## Search over pressure for a target density of states near the Fermi level in Co2PI (P-6m2)

The aim here is to find the pressure at which Co2PI (P-6m2) has a density of states near the Fermi level of 0.745 states/eV per atom, within 0.007 states/eV per atom. The density of states near the Fermi level was calculated with PBE in VASP. Only the settings 0, 5, 10 and 15 GPa are accessible in these calculations.

Starting at 15 GPa, we obtain 0.679 states/eV per atom. Because the first run was made at an extreme setting and its value came out too low, the search can move in one direction only. With 5 GPa, the result is 0.747 states/eV per atom.

That result lies within the tolerance, so the search stops after two runs. If one interpolates between the runs, 0.745 states/eV per atom is reached exactly at roughly 5.29 GPa.